Goal: find, among 9 films that contain indium, a crystal whose minimum direct gap is 0.82 eV give or take 0.04 eV. Method: WC, code: SIESTA, one crystal per run.

Earlier calculations give the mean nearest-neighbour distance for each candidate, as listed below.

```
candidate,crystal structure,film,mean nearest-neighbour distance (Å)
In2O3(0001),R-3c,9.7 Å,2.104
In2PN(11-20),P3m1,7.8 Å,2.229
CuInS2(110),I-42d,5.9 Å,2.299
InBi(110),zinc blende,9.7 Å,2.918
AlIn2N3(100),–,"10 Å, In at the surface",1.979
AlInSbN3(100),–,"10 Å, Sb at the surface",1.984
AlInAs2(11-20),R3m,6.3 Å,2.511
GaInAsP(11-20),R3m,8.1 Å,2.451
In2SbAs(11-20),R3m,6.7 Å,2.704
```

Earlier results tell us that for films that contain indium, the minimum direct gap is mostly smaller when the mean nearest-neighbour distance is larger. That guides the choice here. The first candidate is In2O3(0001). Its minimum direct gap comes out as 1.45 eV. Above target, so we go to AlInAs2(11-20), whose mean nearest-neighbour distance is larger at 2.511 Å. Result: 0.56 eV. Drawing a straight line through the last two points, we expect the target near a mean nearest-neighbour distance of 2.392 Å. So we take GaInAsP(11-20) (2.451 Å) and get 1.35 eV. This search ended without a match. Going by the results so far and the rule that guided the search, the crystal we want should have a mean nearest-neighbour distance between 2.451 Å and 2.511 Å, but none of the candidates we have not yet tried falls in that range. The closest we came was AlInAs2(11-20), at 0.56 eV.